This part of the data set asks at which biaxial strain in the (001) plane the volume per atom of WSi2 (I4/mmm) reaches 13.59 Å³, within 0.02 Å³. The answer comes from calculations with PBE in GPAW 26.7.0. Calculations exist at -1, -0.5, 0, +0.5 and +1 %. Settings in between were not run.

A first run is made at +1 %. It gives 13.94 Å³. The current value is too high, and stretching a crystal usually gives it more volume. The search therefore moves to 0 %, which gives 13.71 Å³. Following a straight line through the two most recent runs, the target would be met at roughly −0.52 %. At −0.5 %, the nearest setting, the result is 13.60 Å³. That lies close enough to the target of 13.59 Å³, so no further runs are needed.